We look among 10 crystals of space group P4/mmm for one with a density of 6.4 g/cm³, to within 0.1 g/cm³. Each candidate is calculated separately with r2SCAN+SOC in VASP 6.6.1. Each candidate's mean atomic mass is known beforehand and appears in the table below.

```json
[
  {"candidate": "Nb2CuRu", "mean atomic mass (u)": 87.6},
  {"candidate": "Sn3PbSe2S2", "mean atomic mass (u)": 98.2},
  {"candidate": "Sn3PbSeS3", "mean atomic mass (u)": 92.3},
  {"candidate": "GeSnTeS", "mean atomic mass (u)": 87.8},
  {"candidate": "Sc2AlGaN4", "mean atomic mass (u)": 30.3},
  {"candidate": "Sc2AlInN4", "mean atomic mass (u)": 36.0},
  {"candidate": "Al2CuRu", "mean atomic mass (u)": 54.6},
  {"candidate": "Sn3PbSe3S", "mean atomic mass (u)": 104.0},
  {"candidate": "SnPbTe2", "mean atomic mass (u)": 145.3},
  {"candidate": "Pb2SeS", "mean atomic mass (u)": 131.4}
]
```

In earlier results for crystals of space group P4/mmm, candidates with a higher mean atomic mass mostly showed a higher density. That trend guides the selection here.

Run 1: Sc2AlGaN4, giving 4.9 g/cm³.

Since the value is too low, the next choice is GeSnTeS, whose mean atomic mass of 87.8 u is higher. It yields 5.6 g/cm³.

To bring the value up toward the target, we try a higher mean atomic mass. Sn3PbSe3S, at 104.0 u, gives 6.4 g/cm³.

That result is within the tolerance, so this crystal is the one sought.